## Searching films with (11-20) faces that contain sulfur for a target ionisation energy

The aim is to find, among 12 films with (11-20) faces that contain sulfur, a crystal with an ionisation energy of 5.973 eV, accepted within 0.050 eV. Each candidate is calculated separately with PBEsol, using GPAW 26.7.0.

Before the search begins, the mean nearest-neighbour distance of each candidate is taken from earlier calculations and listed in the table that follows.

```
candidate         crystal structure   film  mean nearest-neighbour distance (Å)
Cd2HgSeS2(11-20)               P3m1  6.3 Å                               2.4972
Hg2TeS(11-20)                  P3m1  4.4 Å                               2.5239
Mg3Se2S(11-20)                 P3m1  6.2 Å                               2.4549
GeSnTeS(11-20)                  R3m  6.2 Å                               2.5650
Pb2SeS(11-20)                  R-3m  4.3 Å                               2.7229
ZnHgSeS(11-20)                 P3m1  4.0 Å                               2.3381
CdPbSeS(11-20)                  R3m  4.0 Å                               2.5697
ZnSiCS(11-20)                   R3m  8.2 Å                               1.9714
Zn3BeSeS3(11-20)               P3m1  3.7 Å                               2.1722
ZnS(11-20)                   P6_3mc  9.5 Å                               2.2749
CdZnS2(11-20)                  P3m1  5.9 Å                               2.3226
AlTlSeS(11-20)                  R3m  5.5 Å                               2.4811
```

Previous results for films with (11-20) faces that contain sulfur point to a common trend, in which candidates with a larger mean nearest-neighbour distance mostly have a lower ionisation energy. This trend is used to pick the next candidate. Starting with CdPbSeS(11-20), the calculated ionisation energy is 5.130 eV. To bring the value up, the next candidate should have a smaller mean nearest-neighbour distance. The choice is ZnS(11-20), at 2.2749 Å, which gives 6.127 eV. From the last two points, a straight line predicts a mean nearest-neighbour distance of roughly 2.3204 Å. The nearest remaining crystal is CdZnS2(11-20), with 2.3226 Å. It yields 6.118 eV. To bring the value down, the next candidate should have a larger mean nearest-neighbour distance. The choice is ZnHgSeS(11-20), at 2.3381 Å, which gives 5.944 eV. This value matches 5.973 eV within the tolerance, so this crystal is the one that was looked for.